The shear strain between [100] and [010] at which the mean nearest-neighbour distance of Nb2Co2CuAg (Pmma) reaches 2.535 Å, within 0.001 Å, is determined from calculations with PET-OMat-S in UPET. Runs can be carried out at 0, +1.5, +3 and +4.5 % and at no other settings.

The initial run is performed at 0 % and gives 2.540 Å.

With the first run placed at the extreme setting and its value too high, all remaining candidates lay on one side. Of these, +1.5 % was calculated next and yielded 2.535 Å.

This is within the tolerance of the target, 2.535 Å, and the search was ended after two runs.